Search over biaxial strain in the (010) plane for a target volume per atom of Ni3Sn2Bi2 (C2/m)

This section finds the biaxial strain in the (010) plane giving Ni3Sn2Bi2 (C2/m) a volume per atom of 18.54 Å³, within 0.03 Å³, using PBEsol calculations in the unnamed plane-wave code. Calculations are available only at -3, -2, -1 and 0 %.

A first calculation at 0 % gives 18.92 Å³. Value so far: too high. Physically, stretching a crystal usually gives it more volume. The search therefore moves to −1 %, with the result 18.74 Å³. Fitting a straight line to the last two results puts the target near −2.1 %. The run at −2 %, the closest available setting, gives 18.54 Å³. The result matches 18.54 Å³ within the tolerance. The search ends after three runs.